## Which of the crystals that contain nickel has the net spin moment per atom I am after

Target: a net spin moment per atom of 0.283 μB, within 0.050 μB, among 11 crystals that contain nickel. Calculations are PBEsol in SIESTA, one candidate per run. Before these runs, the structures were relaxed with r2SCAN. I collected the density of states near the Fermi level of the candidates from earlier calculations:

| candidate | structure | DOS within 0.2 eV of the Fermi level (states/eV per atom) |
|---|---|---|
| La2NiO4 | I4/mmm | 0.233 |
| Ni4PdPt2 | R3m | 1.653 |
| In2NiO4 | I4/mmm | 0.235 |
| Fe2CoNi3Pt2 | Pmmm | 0.655 |
| NaNiO2 | C2/m | 0.234 |
| Sr3Ni2O5 | Immm | 0.600 |
| Fe3Ni3Pt2 | P-4m2 | 0.933 |
| SrNi3O4 | P4/mmm | 0.628 |
| Y2NiO4 | I4/mmm | 0.219 |
| Fe2NiPt5 | I4/mmm | 1.000 |
| NiCu9 | P-6m2 | 0.410 |

For crystals that contain nickel, earlier results suggest that when the density of states near the Fermi level is higher, the net spin moment per atom is mostly larger as well. That guides my next pick.

First run: La2NiO4, with a net spin moment per atom of 0.127 μB. The result is below the target, so I picked NiCu9, with a higher density of states near the Fermi level of 0.410 states/eV per atom. Result: 0.016 μB. With NiCu9 the result got further from the target, so the density of states near the Fermi level alone does not decide it. To bring the value up I chose SrNi3O4, whose density of states near the Fermi level of 0.628 states/eV per atom is higher. Its result is 0.274 μB. This is within tolerance, so the search ends here after three runs.